Searching crystals of space group Im-3m that contain germanium for a wanted formation energy

The task is to find, among 8 crystals of space group Im-3m that contain germanium, a crystal with a formation energy of -0.75 eV/atom give or take 0.02 eV/atom. We work through the candidates one by one, using PBEsol in CP2K.

Earlier calculations give us a starting point: the volume per atom of each candidate, shown in the table below.

| candidate | volume per atom (Å³) |
|---|---|
| InNi4Ge3 | 13.491 |
| AlNi4Ge3 | 12.495 |
| Zr4Ir7Ge6 | 16.072 |
| Ta4Co7Ge6 | 13.245 |
| Zr4Co7Ge6 | 14.112 |
| Ti4Co7Ge6 | 12.887 |
| Zr4Ni7Ge6 | 14.471 |
| Zr4Pt7Ge6 | 16.887 |

Earlier results show that, for crystals of space group Im-3m that contain germanium, the formation energy is mostly lower where the volume per atom is larger. This is the rule we use to pick candidates. Starting with AlNi4Ge3, we find a formation energy of -0.20 eV/atom. The value lies above the target, so we turn to Zr4Ir7Ge6, whose volume per atom of 16.072 Å³ is larger. It comes out at -0.75 eV/atom. So this crystal is the one we were searching for, and we can stop here.